**Search over biaxial strain in the (110) plane for a set in-plane stress of GaInN2 (P-4m2)**

Goal for GaInN2 (P-4m2): find the biaxial strain in the (110) plane that gives an in-plane stress of 1.7 GPa, to within 0.4 GPa. Runs are done in VASP 6.6.1 at the PBE level. Calculations are limited to -2, -1, +1 and +2 %.

Starting at -1 %, the calculation gives -1.9 GPa. So far the value is too low. Known from physics: more stretching needs more tensile stress. Next run uses +1 % and gives 1.8 GPa. This meets the target of 1.7 GPa. Search ends.